Task: find the biaxial strain in the (001) plane at which the density of states near the Fermi level of Se (Pmma) reaches 0.40 states/eV per atom, within 0.01 states/eV per atom. Each trial is an r2SCAN+D4 calculation in VASP 6.6.1. Structures were not relaxed with the method used here but earlier, with r2SCAN+D3(BJ). The settings that can be run are -3, -1.5, 0, +1.5 and +3 %, and nothing in between.

At 0 %, the first run gives 0.43 states/eV per atom. This is too high, and a single run does not show which way to go, so a second run is made at +3 %. It gives 0.49 states/eV per atom. From a linear estimate based on the last two runs, the target lies near -1.5 %. The closest setting we can use is -1.5 %, giving 0.40 states/eV per atom. The target of 0.40 states/eV per atom is now met within the tolerance, and the search is complete.

All the runs from this section are collected in the following table, in the order they were carried out.

```
strain (%)  DOS within 0.2 eV of the Fermi level (states/eV per atom)
0                                                                0.43
3                                                                0.49
-1.5                                                             0.40
```